This search looks for the share of Hg replaced by Mg at which the longitudinal speed of sound of HgTe (zinc blende) comes to 3.72 km/s, to within 0.05 km/s. PBEsol calculations, run in Quantum ESPRESSO 7.5. The available settings are 0, 25, 50, 75 and 100 %, and no others can be run.

Run 1: 0 %, result 2.78 km/s. Starting at an end of the range gave a value that was too low. That leaves settings on one side only. The next run uses 25 % and gives 2.89 km/s. The last step helped but fell short. Going on to 50 % gives 3.08 km/s. Still short of the target. Further on, at 75 %: 3.33 km/s. The step went the right way but too little. At 100 % the result is 3.71 km/s. That meets the target of 3.72 km/s within tolerance. Search closed after five runs.